## Finding the biaxial strain in the (010) plane that gives ZnPdPb8 (C222) a chosen mean nearest-neighbour distance

Question: at which biaxial strain in the (010) plane does the mean nearest-neighbour distance of ZnPdPb8 (C222) reach 2.9042 Å, within 0.0009 Å? Calculations with PET-OMAD-S in UPET answer it. Runs are possible only at the following settings: 0, +0.8, +1.6 and +2.4 %.

The first run, at 0 %, gives 2.8849 Å. +1.6 % is chosen next, because the value is too low and stretching a crystal usually moves its atoms apart. It gives 2.8968 Å. The last two runs give a linear estimate of about +2.59 %. At +2.4 %, the nearest available setting, the result is 2.9036 Å. This lies within the tolerance of the target, so no further run is needed. Total: three runs.